We looked for a band gap of 0.9 eV, within 0.2 eV, among 15 crystals that contain lithium. One candidate at a time was calculated with HSEsol in VASP. The calculations used structures that had previously been relaxed with r2SCAN.

For all candidates, the mean atomic mass is known in advance, as listed below.

```
candidate,mean atomic mass (u)
LiInPb2O6 (P-31m),63.22
LiGeBO4 (I-4),22.05
NaLiSe2 (P3m1),46.97
LiSbSe2 (Pmmn),71.66
LiTaO3 (R3c),47.18
LiV2O5 (Pnma),23.60
LiO (P6_3/mmc),11.47
LiInO2 (P6_3/mmc),38.44
CsLi2Sb (Heusler),67.14
Li2CuSb (Heusler),49.80
K2LiSbCl6 (Fm-3m),41.96
Li2BiSbO4 (Pmma),51.08
NaLi2Sb (Heusler),39.66
NaLiO2 (P6_3/mmc),15.48
LiSbSe2 (P4/mmm),71.66
```

For crystals that contain lithium, earlier results indicate that the band gap is mostly smaller where the mean atomic mass is higher. The choice of candidates follows this trend.

For the first candidate, NaLiSe2, the band gap came out as 1.2 eV.

The last result exceeded the target. We therefore moved to a higher mean atomic mass and calculated Li2BiSbO4 (51.08 u), obtaining 1.1 eV.

It is therefore the crystal that was looked for. The search required two runs.